# Determination of the biaxial strain in the (010) plane at which SiGe5N8 (Pm) attains a specified band gap

The aim is a band gap of 2.65 eV (tolerance 0.03 eV) for SiGe5N8 (Pm), to be reached by adjusting the biaxial strain in the (010) plane. All runs are carried out with VASP at the r2SCAN level. The available settings are restricted to -0.75, 0, +0.75 and +1.5 %.

The first run, at 0 %, gives 3.02 eV.

The value is above the target, and the direction of change is not yet known, so +1.5 % is tried next. It gives 2.64 eV.

With this result inside the tolerance, the search is complete after two runs.